Target in-plane stress for MnCo3 (P4/mmm): search over biaxial strain in the (001) plane

At which biaxial strain in the (001) plane does the in-plane stress of MnCo3 (P4/mmm) come to 2.277 GPa, within 0.100 GPa? Calculations with MEAM in LAMMPS are used to answer this. Runs can be performed at -2, -1, +1 and +2 %, and at no other setting.

The first run, at -2 %, gives -0.638 GPa. It is known that more stretching needs more tensile stress. As the value was too low, the search moved to -1 %, and the result was -0.580 GPa. The result approached the target without reaching it. The next run, at +1 %, continues in that direction and gives 0.992 GPa. Linear estimation from the last two runs places the target near +2.6 %. The closest available setting, +2 %, gives 2.256 GPa. The result agrees with the target of 2.277 GPa within the tolerance, so no further runs were made.

Table of all runs, listed in the order in which they were carried out:

```
strain (%)  in-plane stress (GPa)
-2                         -0.638
-1                         -0.580
1                           0.992
2                           2.256
```